**Finding the share of In replaced by Sc that gives AlGa4In3As8 (Pm) a chosen volume per atom**

The question here is at which share of In replaced by Sc the volume per atom of AlGa4In3As8 (Pm) reaches 25.91 Å³, within 0.01 Å³. We answer it with calculations using PET-OMat-S in UPET. Results can be looked up for the settings 0, 33.3, 66.7 and 100 %, but not for any intermediate setting.

The first run, at 33.3 %, gives 25.89 Å³. The result is below the target. A single run does not tell us the direction, so a second one follows at 0 %, giving 25.92 Å³. Since this is within the tolerance, the search is complete.